A crystal of required lattice parameter a, sought among crystals of space group P3m1

This entry seeks a crystal with a lattice parameter a of 4.188 Å, within 0.040 Å, among 10 crystals of space group P3m1. Each candidate is calculated in turn with revPBE+D3(BJ), using Quantum ESPRESSO. The mean atomic mass of each candidate is already known and is listed below.

| candidate | mean atomic mass (u) |
|---|---|
| BAsPN | 32.7 |
| AlIn2SbP2 | 73.4 |
| Ga3InN4 | 47.5 |
| GaInSb2 | 107.0 |
| Ga3AsN4 | 42.5 |
| AlIn2SbAs2 | 88.0 |
| Cd2SeS | 84.0 |
| Hg2SeS | 128.1 |
| InBPN | 42.7 |
| Mg2SeS | 39.9 |

In earlier results for crystals of space group P3m1, those with a higher mean atomic mass have mostly shown a larger lattice parameter a. The search makes use of this.

For Ga3AsN4, the first candidate, the lattice parameter a comes out at 3.213 Å.

The value lies below the target, so GaInSb2, whose mean atomic mass of 107.0 u is higher, is calculated next, giving 4.436 Å.

Linear estimation from the last two results points to a mean atomic mass near 93.9 u. AlIn2SbAs2, whose mean atomic mass is 88.0 u, is the closest left, and it gives 4.288 Å.

A straight line through the last two results puts the target at a mean atomic mass of about 75.2 u. Of the candidates left, AlIn2SbP2 comes nearest (73.4 u), and it gives 4.168 Å.

That result is within the tolerance, and this crystal is therefore the one sought.